### Which of the crystals that contain sulfur has the target band gap?

The aim is to find, among 12 crystals that contain sulfur, one whose band gap is 3.55 eV to within 0.09 eV. Each candidate is calculated in turn with CAM-B3LYP, using VASP.

Below is the volume per atom of each candidate, as found in earlier calculations.

| candidate | structure | volume per atom (Å³) |
|---|---|---|
| Al2GaAg3S6 | P31m | 18.9 |
| ZnCu2SnSe2S2 | Fmm2 | 22.0 |
| HgPbS2 | P-4m2 | 31.1 |
| AlCd2AgS4 | I-42m | 23.6 |
| HgS | zinc blende | 26.2 |
| TiZnCu2Se2S2 | Fmm2 | 21.0 |
| Hg3PbS4 | P-43m | 28.5 |
| Zn2AlAgS4 | I-42m | 20.8 |
| LiInS2 | R-3m | 18.7 |
| PbS | zinc blende | 36.7 |
| AlAgS2 | P3m1 | 18.6 |
| ZnAlCdAgS4 | I-4 | 22.1 |

For crystals that contain sulfur, earlier calculations suggest that the volume per atom and the band gap tend to move in opposite directions: a larger volume per atom mostly means a smaller band gap. That guides which candidate to try.

To start, we calculate TiZnCu2Se2S2 and get 4.08 eV. The result is too high, so the next volume per atom should be larger. AlCd2AgS4 has 23.6 Å³. It gives 5.21 eV. The step to AlCd2AgS4 went against expectations and away from the target. The volume per atom alone does not decide the outcome, and we continue from here. Being too high, this points towards a larger volume per atom. The candidate Hg3PbS4, with a volume per atom of 28.5 Å³, gives 3.52 eV. That fits the target of 3.55 eV, so this crystal is the answer.